## Finding the shear strain between [001] and [100] that gives Ta2WMo3 (Amm2) a target mean nearest-neighbour distance

At which shear strain between [001] and [100] does the mean nearest-neighbour distance of Ta2WMo3 (Amm2) come to 2.70 Å, within 0.01 Å? Calculations with r2SCAN in VASP answer this. Results are available for 0, +2.25, +4.5 and +6.75 %, and nowhere in between.

A first calculation at +6.75 % yields 2.64 Å.

Starting from an end of the range produced a value that was too low, so all remaining candidates lie on one side. Next in line is +4.5 %, with a result of 2.67 Å.

The last two runs, joined by a straight line, point to about +2.2 %. The nearest setting available is +2.25 %, and it gives 2.69 Å.

With the target of 2.70 Å met within the tolerance, the search ends.